We want the share of Pb replaced by Ba that brings the density of PbTiO3 (P4mm) to 6.100 g/cm³, to within 0.060 g/cm³. Calculations with PBE in VASP 6.6.1 are used to find it. Calculations are available only at the following settings: 0, 25, 50, 75 and 100 %.

At 50 %, the first calculation gives 6.236 g/cm³. Since the result is too high and a single point says nothing about the direction, we add a run at 100 %, which gives 5.736 g/cm³.

A straight line through the last two runs reaches the target at about 64 %. The nearest setting available is 75 %, which gives 6.088 g/cm³. This meets the target within the tolerance, and the search is complete after three runs.

For reference, all of the runs are collected here in the order they were carried out.

```
share replaced (%)  density (g/cm³)
50                            6.236
100                           5.736
75                            6.088
```